We looked for the biaxial strain in the (001) plane at which the minimum direct gap of ZnS (zinc blende) comes to 3.02 eV, allowing a tolerance of 0.01 eV. Each run used G0W0@PBE in VASP. Structures were relaxed with PBE first, and the properties were then calculated on those fixed structures with a different method. Bear in mind that we can only look at -1.5, 0, +1.5 and +3 %, since those are the settings for which runs can be done here.

The search begins at +3 %, which gives 2.89 eV.

The first run sat at one end of the available settings and its value came out too low. That leaves only the settings on one side, so the next run uses +1.5 %, which gives 3.02 eV.

That is close enough to the target of 3.02 eV, and the search ends.